### Matching a target volume per atom among crystals that contain aluminium

Which of 14 crystals that contain aluminium has a volume per atom of 15.7 Å³, within 0.2 Å³? The volume per atom is calculated with MACE-MPA-0 in MACE 0.3.16, one candidate at a time. The mean atomic mass of each candidate is already known and is listed below.

| candidate | mean atomic mass (u) |
|---|---|
| ZrAlMoN3 (I4mm) | 42.70 |
| Al5CuO8 (Pmna) | 23.32 |
| Zr2NbAl3N6 (P3m1) | 36.70 |
| Ce2AlRuO6 (P4/mmm) | 50.43 |
| YScAl2N4 (Pmmm) | 30.48 |
| LaAl2RuO6 (R32) | 38.99 |
| Al2GaCu2 (P3m1) | 50.16 |
| La3ScAl4O12 (Im-3m) | 38.08 |
| Nb4VAlN6 (P3m1) | 44.47 |
| AlGaIn2N4 (Cm) | 47.80 |
| AlCu (WC type) | 45.26 |
| Ta4Al7Co (Imm2) | 80.97 |
| AlCu2Ru (P4/mmm) | 63.79 |
| La2AlPt4Si2Ge (P4mm) | 121.39 |

Earlier results for crystals that contain aluminium show that those with a higher mean atomic mass mostly have a larger volume per atom. This guides the choice of the next candidate.

We start with YScAl2N4. Its volume per atom comes out as 11.2 Å³. Too low, so a higher mean atomic mass is wanted next. AlCu2Ru, with 63.79 u, gives 12.9 Å³. From the last two results, a straight line meets the target at a mean atomic mass of roughly 118.65 u. Among those left, La2AlPt4Si2Ge is nearest with 121.39 u, and its result is 19.2 Å³. A straight line through the last two results puts the target at a mean atomic mass of about 89.39 u. Of the crystals left, Ta4Al7Co comes nearest, at 80.97 u, and gives 15.6 Å³. The result is within the tolerance. This is the crystal we were searching for.